**Locating the pressure at which KInP2S7 (C2) attains a given lattice parameter a**

The pressure at which the lattice parameter a of KInP2S7 (C2) attains 8.8170 Å, within 0.0060 Å, was located by means of PET-OMat-S calculations in UPET 0.3.1. Runs are available at 0, 0.5, 1 and 2 GPa and at no other settings.

The search started at 0 GPa, where the value obtained was 8.8770 Å. It is known that pressure usually shortens the lattice parameters. With the current value too high, the search moved to 0.5 GPa, where the result was 8.8384 Å. A straight line through the last two points reaches the target at about 0.78 GPa. The nearest available setting is 1 GPa, which gave 8.8189 Å. With this value inside the tolerance, the search was concluded.